The target is a formation energy of -0.702 eV/atom for Zn3CdTe4 (Pm), to within 0.020 eV/atom. Runs with LDA in CP2K at different values of the share of Zn replaced by Mg are used to locate it. The calculations are restricted to the following settings: 0, 33.3, 66.7 and 100 %.

The initial setting is 66.7 %, and it gives -0.590 eV/atom. Because the value lies above the target and the direction is not yet known, we add a run at 100 %. It yields -0.704 eV/atom. This is within the tolerance of the target, so the search ends here.